**Mg4TeSe3 (R3m): finding the biaxial strain in the (0001) plane that gives the wanted minimum direct gap**

For Mg4TeSe3 (R3m), which biaxial strain in the (0001) plane gives a minimum direct gap of 1.326 eV? A result within 0.010 eV counts. We find out with LDA in CP2K. Only a fixed set of settings can be run: -3, -2, -1 and 0 %.

First run: at -2 %, we get 1.209 eV. This is below the target. One point alone shows no direction, so we add a run at -3 %. It gives 1.134 eV. The linear estimate from the last two runs is about -0.4 %. The nearest setting is 0 %. There we get 1.324 eV. Good, that is within the tolerance. No more runs are needed.